Among 11 sheets that contain phosphorus, one with an electron affinity of 2.668 eV, within 0.070 eV, is sought. Candidates are calculated one at a time with PBE in CP2K. Values of mean nearest-neighbour distance for the candidates, taken from earlier calculations:

| candidate | mean nearest-neighbour distance (Å) |
|---|---|
| Ga3P2N | 2.00 |
| P2Te2S | 2.67 |
| GaP | 2.27 |
| AlPS4 | 2.11 |
| B3PN2 | 1.54 |
| Al3P2N | 1.97 |
| CoPS4 | 2.10 |
| B2PN | 1.56 |
| AlBP2 | 1.97 |
| P2Te2Se | 2.74 |
| P2O3 | 1.65 |

Earlier results for sheets that contain phosphorus show that a larger mean nearest-neighbour distance mostly goes with a larger electron affinity. This guides the choice among the candidates.

Starting with Ga3P2N gives 3.970 eV. Too high, hence a smaller mean nearest-neighbour distance. B3PN2, at 1.54 Å, gives 2.671 eV. With the result inside the tolerance of the target, this crystal is the one sought. The search took two runs.